Finding the biaxial strain in the (001) plane that gives Ni2PtRuSi4 (Pm) a chosen density

What biaxial strain in the (001) plane gives Ni2PtRuSi4 (Pm) a density of 8.13 g/cm³, within 0.01 g/cm³? PBE calculations in VASP provide the answer. The choice is limited to -0.8, 0, +0.8 and +1.6 %, since runs are possible only there.

Starting at +0.8 %, the value is 8.05 g/cm³. So far the result is too low, and stretching a crystal usually lowers its density. The search therefore continues with −0.8 %, giving 8.20 g/cm³. A linear estimate from the last two runs puts the target near −0.05 %. The closest available setting is 0 %, which gives 8.13 g/cm³. This is within the tolerance, so the search ends after three runs.